### Finding the biaxial strain in the (001) plane that gives Nb2AsP (Pc) a chosen mean nearest-neighbour distance

Suppose we need the mean nearest-neighbour distance of Nb2AsP (Pc) to be 2.562 Å, within 0.001 Å. We find the biaxial strain in the (001) plane that achieves this by calculating with PBE in VASP at one setting after another. The calculations can only be run at the following settings: -2.25, -1.5, -0.75 and 0 %.

We begin at -1.5 % and obtain 2.552 Å. The result so far is too low. Since stretching a crystal usually moves its atoms apart, the next setting should lie on the side that corrects this, so we ran -0.75 %, which gave 2.562 Å. This meets the target within the tolerance, and the search stops here. All together, two runs were made.